We have 11 crystals of space group P-43m that contain oxygen. We want one with an effective electron mass of 0.428 mₑ, give or take 0.009 mₑ. Each candidate is calculated in turn, using PBEsol in the unnamed code.

Each candidate's band gap is known from earlier calculations. The table lists them.

```
candidate	band gap (eV)
K7LiO4	1.87
Ag4SO	0.80
Be4SO3	2.44
Au4SO	1.09
ZrHf3O8	4.26
Cu4SeO	1.11
Be4Se3O	1.45
K5Li3O4	2.13
Cu4SO	1.10
KLi7O4	3.96
Li4SO	2.64
```

For crystals of space group P-43m that contain oxygen, past results show a trend. When the band gap is larger, the effective electron mass is mostly larger as well. We let this guide the search. First up: Ag4SO. We get an effective electron mass of 0.391 mₑ. Since the value is too low, a crystal with a larger band gap is chosen next. This is Cu4SO, with 1.10 eV, and it gives 0.170 mₑ. Against expectation, Cu4SO moved us away from the target. The band gap does not settle everything. We continue the search. With the result below the target, the search moved to Li4SO, whose band gap is larger at 2.64 eV, and obtained 0.429 mₑ. That is our crystal. In total we made three runs.